We want a density of 2.79 g/cm³ for B6P (R-3m), within 0.01 g/cm³. The setting to change is the pressure. All runs are LDA calculations in VASP 6.6.1. Only a fixed set of settings can be used. These are 0, 5, 10 and 15 GPa.

We start at 0 GPa. The result is 2.67 g/cm³. With the value too low, and knowing that pressure raises the density, we choose 10 GPa. This run gives 2.79 g/cm³. This meets the target. The search is over after two runs.